This search concerns CuInS2 (I-42d): which share of S replaced by Te gives a lattice parameter c of 11.074 Å, within 0.070 Å? Each run is a PBEsol calculation in Quantum ESPRESSO. Only the settings 0, 25, 50, 75 and 100 % are available, so the search is limited to these values.

The first run, at 75 %, gives 12.024 Å. Too high so far. To learn which way to move, we add a run at 50 %, which gives 11.673 Å. Following a straight line through the two latest results, the target should lie near 7 %. The run at 0 %, the nearest setting, gives 11.035 Å. That result is close enough to the target of 11.074 Å, and we stop after three runs.

Below is the full list of runs, kept in the order in which they were done.

\begin{tabular}{lr}
\hline
share replaced (\%) & c (Å) \\
\hline
75 & 12.024 \\
50 & 11.673 \\
0 & 11.035 \\
\hline
\end{tabular}